One at a time, candidates from 11 crystals that contain tin are calculated with PBEsol in VASP, until one shows a minimum direct gap of 1.093 eV within 0.100 eV. Earlier calculations provide the formation energy for all candidates, shown in the table.

| candidate | formation energy (eV/atom) |
|---|---|
| Mg2SnO4 (spinel) | -2.352 |
| CaSn2PbO6 (Fm-3m) | -1.822 |
| RbSn2P3O12 (R-3) | -2.190 |
| K2SnI4BrCl (I4mm) | -1.142 |
| GeSn2N4 (R3m) | 0.048 |
| Ge3SnO8 (Cmmm) | -1.752 |
| GeSnO4 (P-42_1m) | -1.746 |
| Ti4PdPt3Sn4 (P-43m) | -0.803 |
| ScNbSn2O6 (P4/mmm) | -2.264 |
| Zr2HfSnO8 (Amm2) | -3.083 |
| TiGe2SnO8 (Cmmm) | -2.084 |

Earlier results for crystals that contain tin show that those with a higher formation energy mostly have a smaller minimum direct gap. This guides the choice of the next candidate.

First, TiGe2SnO8 is calculated. Its minimum direct gap is 1.906 eV. Since the value is too high, the search turns to a higher formation energy, choosing K2SnI4BrCl (-1.142 eV/atom). It gives 0.258 eV. On a straight line through the two latest results, the target corresponds to a formation energy near -1.619 eV/atom. Next is GeSnO4, the closest of those left at -1.746 eV/atom. It gives 0.951 eV. Joining the last two results with a straight line points to a formation energy of roughly -1.870 eV/atom. Of those left, CaSn2PbO6, at -1.822 eV/atom, is nearest. It gives 1.539 eV. That is too high, so a crystal with a higher formation energy comes next: Ge3SnO8, whose formation energy is -1.752 eV/atom. It gives 1.149 eV. This crystal is the one that was looked for, so the search ends after five runs.